The question addressed here is at which biaxial strain in the (001) plane the density of Nb6BiSb (Pm-3) reaches 10.23 g/cm³, within 0.01 g/cm³, and calculations with GPAW at the PBEsol level are used to answer it. Only the settings -1.5, -1, -0.5 and 0 % are accessible to the calculations, which restricts the comparison to these points.

At -0.5 %, the initial calculation yields 10.16 g/cm³. The result so far was too low, and since stretching a crystal usually lowers its density, the next run used -1 %, which gave 10.23 g/cm³. This lies within the tolerance, and the search ended there.